**Finding the strain along [100] under uniaxial stress that gives BaSrCu2O4 (Amm2) the wanted mean nearest-neighbour distance**

This search concerns BaSrCu2O4 (Amm2). We want the strain along [100] under uniaxial stress at which its mean nearest-neighbour distance is 2.066 Å, within 0.001 Å. All runs use MACE-MPA-0 in MACE. Only the settings -1.6, -0.8, 0, +0.8 and +1.6 % can be used for the runs.

We start at 0 %. The result is 2.075 Å.

The value is too high. We do not yet know the direction. A second run at −0.8 % gives 2.080 Å.

We draw a straight line through the last two results. It meets the target at about +1.44 %. We run at +1.6 %, the closest setting we have, and get 2.066 Å.

We are close enough to 2.066 Å now, so we stop. In total we made three runs.